For Y2Sc3N5 (C2/m), the aim is a volume per atom of 13.023 Å³, within 0.010 Å³, and the quantity to be varied is the strain along [100] under uniaxial stress. The calculations were carried out at the MACE-MPA-0 level in MACE. Calculations are, however, available only at -1.6, -0.8, 0, +0.8 and +1.6 %, so the answer must be drawn from these settings alone.

We begin at 0 %, which gives 12.890 Å³.

It is known that stretching a crystal usually gives it more volume. As the result obtained so far is too low, the search moves accordingly to +0.8 %, where the value is 12.955 Å³.

A linear estimate from the last two points places the target near +1.64 %, so the next run is at +1.6 %, the closest setting available. It gives 13.023 Å³.

The result lies within the tolerance, so no further runs are needed.